The question is at which share of Se replaced by Te the density of ZnIn2Se4 (I-42m) reaches 5.62 g/cm³, within 0.02 g/cm³. We answer it with PBEsol calculations in VASP 6.6.1. We can only run the calculation at a fixed set of settings, namely 0, 25, 50, 75 and 100 %.

The first run, at 0 %, gives 5.44 g/cm³. So the opening run was at the edge of the range, and it gave too low a value. There is no room to go further out, which means every remaining candidate is on one side. We take 50 % next and get 5.62 g/cm³. Since this is within the tolerance of the target value, there is no need for another run.